Finding the biaxial strain in the (001) plane at which Al2Ga3InN6 (Cm) reaches a target density

Target: a density of 5.55 g/cm³ ± 0.01 g/cm³ for Al2Ga3InN6 (Cm). Runs with PET-OMAD-S in UPET vary the biaxial strain in the (001) plane until the target is met. Runs are possible only at -1, 0, +1 and +2 %.

At 0 %, the first result is 5.47 g/cm³.

Because stretching a crystal usually lowers its density, a value that is too low calls for a step toward -1 %. That run yields 5.55 g/cm³.

That is within the tolerance. The search ends after two runs.